### Searching crystals of three elements for a given shear modulus

Calculations with SevenNet-0, run in SevenNet 0.13.0, are made one candidate at a time to find which of 9 crystals of three elements reaches a shear modulus of 87.88 GPa, within 3.00 GPa.

Below, the mean nearest-neighbour distance of each candidate is given as found in earlier calculations.

```
candidate     structure  mean nearest-neighbour distance (Å)
MgNiCu             P3m1                                2.552
Ni3Ag3Sn2          Pmm2                                2.715
ZrVN2            P4/mmm                                2.181
TaNbO4             Pmmm                                2.024
CuPt2Mo2           I4mm                                2.725
LuHgSn     half-Heusler                                2.964
Li2SnTe3             Cc                                2.738
BeAl2Ni3          P-3m1                                2.395
MnFeB2           Pmc2_1                                1.962
```

Among crystals of three elements, a larger mean nearest-neighbour distance mostly goes with a lower shear modulus, according to earlier results. The search uses this to choose the next candidate.

The first candidate is LuHgSn, and its shear modulus comes out as 3.71 GPa. This is too low, so a crystal with a smaller mean nearest-neighbour distance is tried next: MnFeB2, whose mean nearest-neighbour distance is 1.962 Å. It gives 88.40 GPa. With this result, the search has found its crystal after two runs.